This search asks which of 12 films that contain tellurium has a maximum atomic spin moment of 3.166 μB, within 0.100 μB. We calculate the maximum atomic spin moment with PBEsol in the unnamed plane-wave code, one candidate at a time. From earlier calculations, the mean nearest-neighbour distance of every candidate is known:

```
candidate	crystal structure	film	mean nearest-neighbour distance (Å)
Mn3Cd2Te5(11-20)	R3m	9.0 Å	2.68
Mn3Te2Se4(001)	–	9 Å, Te at the surface	2.46
MnCoTeC(100)	Pmn2_1	7.4 Å	2.01
Cr3Te4(110)	C2/m	7.5 Å	2.63
CrIn2TeO8(010)	Cmmm	10.3 Å	1.95
Cr2Te3(11-20)	R-3	13.5 Å	2.64
Gd10Y5Au3Te12(001)	–	9 Å, Gd at the surface	2.93
Mn2TeSe(11-20)	R3m	6.3 Å	2.51
FeSbTe(001)	P2_1/c	17.6 Å	2.47
Ba2TiMnTeSe5(10-10)	–	12 Å, Te at the surface	2.64
FeCoTe2(100)	Imm2	5.9 Å	2.43
Mn4P3Te(100)	–	10 Å, Te at the surface	2.31
```

In earlier results, films that contain tellurium whose mean nearest-neighbour distance is larger mostly show a maximum atomic spin moment that is larger. The choice of candidates relies on this. We start with MnCoTeC(100), whose maximum atomic spin moment comes out as 2.479 μB. That is too low, so the next candidate has a larger mean nearest-neighbour distance: FeCoTe2(100), at 2.43 Å. It gives 1.974 μB. The rule of thumb fails for FeCoTe2(100), whose result moves away from the target. Other factors besides the mean nearest-neighbour distance matter. Since the value is too low, we move to a larger mean nearest-neighbour distance and calculate Cr2Te3(11-20) (2.64 Å), which yields 3.075 μB. This crystal reaches the target of 3.166 μB within the tolerance, and the search stops.